Calculations with PBEsol in GPAW 26.7.0 search 10 crystals of four elements for an effective electron mass of 0.984 mₑ, within 0.070 mₑ. One candidate is calculated at a time. The crystal structures had been relaxed with PBE before these calculations. The table lists the candidates with their minimum direct gap. The values come from earlier calculations.

```
candidate,minimum direct gap (eV)
Lu2ScAlO6 (P-6m2),2.8
ScNbSi2O8 (I-4m2),3.0
ZnHgSn2O6 (R3),0.6
CaLaAlO4 (I4mm),3.4
La2MgTiO6 (P2_1/c),3.2
TiZn2SnO6 (C2/m),2.0
CsLiPb2Cl6 (P4/mmm),2.1
Rb4AuRhC4 (P-3m1),0.6
In2AsPO8 (C2),2.4
NaGaP2S7 (C2),1.9
```

Among crystals of four elements, a larger minimum direct gap mostly goes with a larger effective electron mass, according to earlier results. The search made use of this.

The search begins with CsLiPb2Cl6, which gives 0.315 mₑ. The result is too low. The next crystal, ScNbSi2O8, has a larger minimum direct gap of 3.0 eV. It yields 1.945 mₑ. By a linear estimate, the target lies at a minimum direct gap of about 2.5 eV. The nearest candidate left is In2AsPO8 (2.4 eV). It gives 0.667 mₑ. From the last two results, a linear estimate gives a minimum direct gap of about 2.5 eV. The next candidate is Lu2ScAlO6, with 2.8 eV. It gives 0.870 mₑ. Of the values computed in four runs, the one for Lu2ScAlO6 (0.870 mₑ) came closest. By those results and the search rule, the wanted crystal should have a minimum direct gap between 2.8 eV and 3.0 eV. No untried candidate falls there, so the search ends without a result.